Using Quantum ESPRESSO with PBEsol, the ionisation energy is calculated for candidates from 11 films that contain titanium, one at a time, until one reaches 6.07 eV within 0.08 eV.

The candidates and their band gap, as obtained in earlier calculations, are tabulated below.

| candidate | crystal structure | film | band gap (eV) |
|---|---|---|---|
| Sr2ZrTiO6(100) | I4/m | 5.6 Å | 3.63 |
| Ti3Zn2O8(0001) | R-3m | 4.7 Å | 2.60 |
| TiSiGeC(11-20) | P3m1 | 5.4 Å | 0.50 |
| La2MgTiO6(010) | P2_1/c | 5.6 Å | 3.32 |
| KTi2AlO6(110) | Amm2 | 4.3 Å | 3.28 |
| Sr2TiSnO6(100) | I4/m | 8.4 Å | 2.48 |
| MgTiIn2N4(11-20) | P-6m2 | 8.8 Å | 0.40 |
| Ti3Se2O4(001) | – | 7 Å, Se at the surface | 0.62 |
| TiSiC2(11-20) | P3m1 | 9.7 Å | 0.96 |
| TiGeO4(100) | Pmn2_1 | 7.3 Å | 1.67 |
| Li2TiF6(001) | P4_2/mnm | 13.4 Å | 4.72 |

Earlier results for films that contain titanium show that those with a larger band gap mostly have a higher ionisation energy, and this guides the choice of candidates. The search starts with Ti3Zn2O8(0001), which gives 6.52 eV. The result lies above the target. The next choice, TiGeO4(100), has a smaller band gap of 1.67 eV and gives 6.11 eV. At 6.11 eV, TiGeO4(100) satisfies the target of 6.07 eV, so the search is complete after two runs.